We searched 10 crystals of space group Amm2 for a minimum direct gap of 0.78 eV (within 0.10 eV). The minimum direct gap of each candidate was computed in turn with PBEsol in VASP.

Earlier calculations give the volume per atom for every candidate, as summarised in the following table.

| candidate | volume per atom (Å³) |
|---|---|
| Al2GaInP4 | 21.52 |
| K3TaNb2O9 | 12.77 |
| Sr2YTaO6 | 14.88 |
| GaIn3AsP3 | 24.69 |
| Ga4As3P | 21.99 |
| NaLiB2Cl8 | 23.12 |
| AlGaIn2AsP3 | 23.33 |
| Ta2NbTl3B2O12 | 13.37 |
| Zr2HfSiO8 | 10.59 |
| SnPbO3 | 13.80 |

In earlier results for crystals of space group Amm2, candidates with a larger volume per atom mostly had a smaller minimum direct gap, so we let the volume per atom steer the search.

We begin with Al2GaInP4, whose minimum direct gap comes out at 1.29 eV. This is too high, so we turn to a crystal with a larger volume per atom: AlGaIn2AsP3, whose volume per atom is 23.33 Å³. It gives 0.71 eV. AlGaIn2AsP3 meets the target with 0.71 eV, after two runs.